The thickness of a film with (001) faces required for a given mean nearest-neighbour distance of Co (fcc)

The question considered here is at which thickness of a film with (001) faces the mean nearest-neighbour distance of Co (fcc) reaches 2.443 Å, to within 0.003 Å. It is answered by calculations with PBEsol in GPAW 26.7.0. Calculations can be performed only at the following settings: 3.5, 8.7, 13.8 and 19 Å.

At 8.7 Å, the starting point, the result is 2.426 Å.

This is too low. Since a single run does not show in which direction to proceed, a second run is made at 19 Å. It gives 2.441 Å. It agrees with the target of 2.443 Å within the tolerance, which concludes the search.